This section looks for a crystal among 12 crystals that contain germanium whose band gap is 2.10 eV, within 0.10 eV. Candidates are calculated one after another with PBE in Quantum ESPRESSO. All structures were first relaxed with PBEsol, and these relaxed structures were used here.

For each candidate, the table gives the mean atomic mass, which is known beforehand.

```json
[
  {"candidate": "Y3Ge6N11", "structure": "P4bm", "mean atomic mass (u)": 42.8},
  {"candidate": "Ge2Bi2Te4Se", "structure": "Cm", "mean atomic mass (u)": 128.1},
  {"candidate": "HfSiGe2O8", "structure": "P2/m", "mean atomic mass (u)": 40.0},
  {"candidate": "ZnCo2Ge", "structure": "Heusler", "mean atomic mass (u)": 64.0},
  {"candidate": "HfW2GeO8", "structure": "P4/mmm", "mean atomic mass (u)": 62.2},
  {"candidate": "Ge5C3", "structure": "P-43m", "mean atomic mass (u)": 49.9},
  {"candidate": "Ge2SiN4", "structure": "Imma", "mean atomic mass (u)": 32.8},
  {"candidate": "Hf3GeO8", "structure": "Pmm2", "mean atomic mass (u)": 61.3},
  {"candidate": "HfGe3O8", "structure": "Immm", "mean atomic mass (u)": 43.7},
  {"candidate": "Zr2SiGeO8", "structure": "I-4", "mean atomic mass (u)": 34.3},
  {"candidate": "SiGeN2O", "structure": "Cm", "mean atomic mass (u)": 28.9},
  {"candidate": "SiGeO4", "structure": "P2_1/c", "mean atomic mass (u)": 27.5}
]
```

Within crystals that contain germanium, earlier results point to a smaller band gap for those with a higher mean atomic mass, in most cases. This serves as a guide in the search.

For Ge2SiN4, the first candidate, the result is 2.43 eV.

That is too high, so a crystal with a higher mean atomic mass comes next: HfSiGe2O8, with 40.0 u. It gives 2.01 eV.

That makes it the crystal sought, and the search stops after two runs.